Finding the pressure that gives ZnAu (CsCl type) a chosen lattice parameter a

In this part I wanted to find out at which pressure the lattice parameter a of ZnAu (CsCl type) reaches 3.0243 Å, within 0.0040 Å. To answer this I ran calculations with LDA in SIESTA. Only 0, 5, 10 and 15 GPa could be used as settings in my runs.

I began with a run at 0 GPa, which gave 3.0951 Å. Because pressure usually shortens the lattice parameters, and my value was too high, I tried 10 GPa next and obtained 3.0442 Å. Using the last two runs for a linear estimate, I expected the target at roughly 13.9 GPa. At 15 GPa, the closest setting I had, the result was 3.0232 Å. Because this result is within the tolerance of the target, I did not need any further runs.